This section looks for a density of 3.557 g/cm³, within 0.400 g/cm³, among 10 crystals of three elements. We compute the density of each candidate separately, with PET-OMat-S in UPET 0.3.1. The mean atomic mass of each candidate is already known. The table lists it.

```
candidate        mean atomic mass (u)
AlAuTe2 (P3m1)                  119.8
GaIn3P4 (Cm)                     67.3
RbBC7 (Amm2)                     20.0
LaZn2Pt3 (Cmmm)                 142.5
Fe3Ni4Hg (Pmmm)                  75.4
KGaBr3 (R3c)                     69.7
Ag2PtIr3 (P4mm)                 164.6
LiSbTe2 (Imma)                   96.0
MgCdS2 (P3m1)                    50.2
Al2PtRh (C2/m)                   88.0
```

In earlier results for crystals of three elements, the mean atomic mass and the density mostly rise together. A higher mean atomic mass thus points to a higher density. This guides the choice. The first candidate is Fe3Ni4Hg. Its density comes out at 10.127 g/cm³. This is too high. So a crystal with a lower mean atomic mass is next: RbBC7, with a mean atomic mass of 20.0 u. It gives 2.346 g/cm³. This lies below the target. We therefore try MgCdS2, whose mean atomic mass is higher, at 50.2 u. Its result is 3.387 g/cm³. This is the crystal that was sought.